### Selection of a crystal from films that contain selenium by its electron affinity

We search among 11 films that contain selenium for a crystal with an electron affinity of 3.34 eV, within 0.06 eV. We calculate the electron affinity for one candidate at a time with PBEsol in GPAW. The geometries stem from an earlier relaxation at the PBE level. For each candidate, the band gap is known from earlier calculations, as the following table shows.

| candidate | crystal structure | film | band gap (eV) |
|---|---|---|---|
| SnPbSe2(100) | P4/nmm | 6.5 Å | 0.570 |
| GeSn2Te2Se(11-20) | P3m1 | 4.3 Å | 0.994 |
| ZnCdSe2(11-20) | P3m1 | 8.4 Å | 1.653 |
| Zn3Be3Se2S4(010) | Cm | 11.2 Å | 2.879 |
| Cd3Hg3Te2Se4(11-20) | – | 7 Å, Se at the surface | 0.774 |
| Ge3SeO5(001) | – | 11 Å, Se at the surface | 1.264 |
| Zn4TeSe2S(11-20) | P3m1 | 4.1 Å | 2.971 |
| HfSiSe(100) | P4/nmm | 7.1 Å | 0.201 |
| Si2SeO3(0001) | – | 7 Å, Se at the surface | 2.299 |
| MgSe(110) | rock salt | 9.7 Å | 0.588 |
| ZnCdSeS(11-20) | P3m1 | 4.1 Å | 2.467 |

The choice of candidates follows a trend seen in earlier results for films that contain selenium. In these, a larger band gap usually comes with a smaller electron affinity.

For SnPbSe2(100), the first candidate, the calculation gives 3.89 eV. This is too high, so we turn to a crystal with a larger band gap: ZnCdSe2(11-20), with a band gap of 1.653 eV, gives 4.22 eV. Contrary to the rule of thumb, ZnCdSe2(11-20) takes the value further from the target. The band gap evidently does not decide the outcome alone, and the search goes on. To bring the value down, we move to Zn4TeSe2S(11-20), which has a larger band gap (2.971 eV). Its result is 3.00 eV. A straight line through the last two results puts the target at a band gap of about 2.604 eV. Of the remaining candidates, ZnCdSeS(11-20) comes closest (2.467 eV) and gives 3.69 eV. From a straight line through the two most recent results, the target corresponds to a band gap of about 2.723 eV. The closest remaining crystal is Zn3Be3Se2S4(010) (2.879 eV), with a result of 3.31 eV. With this result inside the tolerance, the search identifies this crystal and concludes after five runs.